## Crystals of space group Cm screened for minimum direct gap

The search looks among 12 crystals of space group Cm for one with a minimum direct gap of 2.8 eV ± 0.1 eV. Candidates are calculated one by one with PBE in SIESTA 5.4.2. Before the property calculations, each structure was relaxed with PBEsol. The following table gives the known mean atomic mass of every candidate.

| candidate | mean atomic mass (u) |
|---|---|
| Ga7AsP6 | 53.49 |
| GaInP2 | 61.62 |
| YScGaN3 | 40.93 |
| ScGa3O6 | 35.01 |
| In6SbAsP4 | 84.12 |
| Al6SbAsP4 | 40.21 |
| Ti4SN4O | 29.56 |
| In7AsP6 | 76.04 |
| Sc3AlGaN5 | 30.16 |
| Si3GeC4 | 25.62 |
| AlGa2As2P | 57.87 |
| Al7AsP6 | 32.12 |

Among crystals of space group Cm, a higher mean atomic mass has mostly gone with a smaller minimum direct gap in earlier results, and the search uses this as a guide.

1. The search begins with Al6SbAsP4, which gives 1.1 eV.
2. Below target, so the search moves to Si3GeC4, with a lower mean atomic mass (25.62 u), and obtains 2.8 eV.

This is the crystal the search was looking for.